### Finding the pressure that gives AlCuPt (Imma) a chosen lattice parameter b

The aim here is to find the pressure that gives AlCuPt (Imma) a lattice parameter b of 5.1735 Å within 0.0060 Å. All calculations were done with r2SCAN in VASP 6.6.1. Only 0, 2.5, 5 and 10 GPa can be used as settings.

Starting at 0 GPa, I obtain 5.2038 Å.

The value so far is too high. Since pressure usually shortens the lattice parameters, I moved to 5 GPa, which gave 5.1379 Å.

A straight line through the last two runs reaches the target at about 2.3 GPa. The nearest available setting is 2.5 GPa, which gives 5.1693 Å.

The value is within the tolerance, so the search was complete after three runs.